Suppose we need GaAs (zinc blende) with a shear modulus of 58.5 GPa, within 4.0 GPa. Which share of Ga replaced by B achieves this? Calculations with PET-OMAD-S in UPET 0.3.1 will tell. Calculations are available only at the following settings: 0, 25, 50, 75 and 100 %.

The first run, at 100 %, gives 107.7 GPa.

Our first choice was an extreme setting, and it produced a value that is too high. Only one side of the range is left to search. Running 50 % gives 57.4 GPa. With this result inside the tolerance, the search ends after two runs.